Our question is at what biaxial strain in the (100) plane the density of states near the Fermi level of Mn3Pt (P-4m2) reaches 0.967 states/eV per atom, allowing a tolerance of 0.006 states/eV per atom. To answer it, we run calculations with PBEsol in GPAW 26.7.0. Only 0, +1.5, +3 and +4.5 % are available as settings for the runs, and any answer must be chosen from among them.

Our first calculation, at 0 %, yields 1.083 states/eV per atom. Since the first run sat at the edge of the available settings and its value was too high, all remaining candidates lie on one side. Of these, +1.5 % comes next, and it gives 1.055 states/eV per atom.

That step helped, though not enough. Going further, to +4.5 %, we get 0.966 states/eV per atom. This is close enough to 0.967 states/eV per atom to count as a match, so no further runs are needed. In total we made three runs. For a more precise answer, interpolation between the runs puts exactly 0.967 states/eV per atom at about +4.47 %.